## Selecting from films with (10-10) faces by their surface energies

Among 12 films with (10-10) faces, the task is to identify a crystal whose surface energy equals 0.8 J/m² within 0.1 J/m². Each candidate in turn is calculated with r2SCAN in VASP.

The mean nearest-neighbour distance of each candidate, known from earlier calculations, is listed in the table below.

```
candidate          crystal structure    film  mean nearest-neighbour distance (Å)
NbW2(10-10)                CdI2 type   7.8 Å                                2.603
InN(10-10)                  wurtzite   6.2 Å                                2.072
Cu3AuSn4(10-10)                P-3m1   7.2 Å                                2.575
AlP(10-10)                 NiAs type   9.3 Å                                2.479
SrAg4Sb2(10-10)                 R-3m   5.4 Å                                2.827
ZrOs2(10-10)                P6_3/mmc   9.0 Å                                2.632
ZnS(10-10)                  wurtzite  13.1 Å                                2.288
Cs2MgCdBr6(10-10)              P-3m1  13.1 Å                                2.901
CsCdBr3(10-10)              P6_3/mmc  13.2 Å                                2.975
KAgBr2(10-10)                  P-3m1   7.3 Å                                2.925
NbMo2(10-10)                   P-3m1  11.6 Å                                2.630
InAg3(10-10)                   P-3m1   7.8 Å                                2.863
```

The choice was guided by a trend seen in earlier results for films with (10-10) faces, namely that a larger mean nearest-neighbour distance mostly comes with a lower surface energy. Starting with NbW2(10-10), the calculated surface energy is 3.6 J/m². The value exceeds the target, and the search therefore moves to a larger mean nearest-neighbour distance. For CsCdBr3(10-10), with a mean nearest-neighbour distance of 2.975 Å, the result is 0.1 J/m². A straight line through the last two results puts the target at a mean nearest-neighbour distance of about 2.901 Å. Of the remaining candidates, Cs2MgCdBr6(10-10) comes nearest, with 2.901 Å, and it gives 0.1 J/m². As this is below the target, the next candidate is SrAg4Sb2(10-10), whose mean nearest-neighbour distance of 2.827 Å is smaller. Its calculation yields 0.8 J/m². With this result the search is complete: this crystal is the one that was looked for, and it took four runs to find it.